We searched for the biaxial strain in the (11-20) plane that gave SiC (P6_3mc) an in-plane stress of 4.355 GPa, within 0.800 GPa. The calculations used EDIP in LAMMPS. We could run the calculations at -1.6, -0.8, +0.8 and +1.6 % and at no other settings.

At −1.6 %, the first run gave −7.966 GPa.

The current value was too low. The next step followed from the fact that more stretching needs more tensile stress. We chose +0.8 %. It gave 3.878 GPa.

The result was close enough to the target of 4.355 GPa. The search ended after two runs.